This search asks which of 14 crystals of space group Imm2 reaches a minimum direct gap of 1.1 eV, within 0.1 eV. We use PBE in VASP and calculate one candidate at a time.

Before starting, it helps to look at the volume per atom of the candidates, which earlier calculations have already provided.

| candidate | volume per atom (Å³) |
|---|---|
| ZrTiPb2O6 | 13.90 |
| SnPb4Te4Se | 33.94 |
| MgPb2SeS2 | 25.22 |
| SrHfAl2O6 | 10.60 |
| Al3Ga2As3P2 | 22.47 |
| Ti2Pb4Sb2O13 | 14.01 |
| Mg4Zn3O7 | 9.86 |
| ZnSiO3 | 9.06 |
| Al2GaP3 | 20.86 |
| Sc2GaIn2Sb5 | 35.24 |
| Cu3I2Br | 26.54 |
| Cd7Te2Se2S3 | 29.79 |
| B5P3N2 | 9.26 |
| LaScAl2O6 | 10.53 |

Among crystals of space group Imm2, earlier results show that the minimum direct gap is mostly smaller when the volume per atom is larger. This guided which candidate we tried.

1. We start with Al2GaP3. Its minimum direct gap is 1.9 eV.
2. That is too high. The next candidate should have a larger volume per atom, so we choose Cu3I2Br, with 26.54 Å³, and obtain 0.9 eV.
3. From a linear estimate based on the last two results, a volume per atom of about 25.40 Å³ should reach the target. The best match left is MgPb2SeS2, at 25.22 Å³, which gives 1.1 eV.

This crystal is therefore the one we set out to find, with 1.1 eV as the target, and no further candidates needed checking.